For ZnCr2S4 (spinel), the share of Cr replaced by Al is to be found at which the formation energy equals -1.03 eV/atom within 0.01 eV/atom. Runs are made with PBE in the unnamed plane-wave code. The available settings are restricted to 0, 25, 50, 75 and 100 %.

At 50 %, a value of -0.91 eV/atom is obtained. This is too high. Since one run does not show which direction to take, a second run is made at 75 %, giving -0.97 eV/atom. Since the target was approached but not reached, the search is continued to 100 %, where -1.03 eV/atom is obtained. With this result inside the tolerance, the search is complete after three runs.